The goal is the biaxial strain in the (100) plane that brings the density of La2TaNbO8 (C2) to 6.76 g/cm³, within 0.01 g/cm³. We calculate with SevenNet-l3i5 in SevenNet 0.13.0. For this question, the data set offers runs at -2.25, -1.5, -0.75 and 0 % and nowhere else.

The first run, at 0 %, gives 6.64 g/cm³. So far the result is too low. Because stretching a crystal usually lowers its density, the next run uses -0.75 % and obtains 6.69 g/cm³.

A straight line through the last two runs reaches the target at about -1.80 %. The nearest available setting is -1.5 %, which gives 6.75 g/cm³. With this result inside the tolerance, the search is complete.